At which pressure does the lattice parameter a of Sr2TiPbO6 (Amm2) come to 8.0566 Å? We accept results within 0.0060 Å. The calculations use PBE in VASP. Only the following settings are possible for the runs: 0, 3, 6, 9 and 12 GPa.

We begin with a run at 6 GPa. It gives 8.0247 Å. The result was too low, so the setting had to change. From physics, pressure usually shortens the lattice parameters. This points to 3 GPa, which gave 8.0570 Å. This is within the tolerance, and the search is finished. An interpolation between the runs puts the exact value of 8.0566 Å at about 3.04 GPa.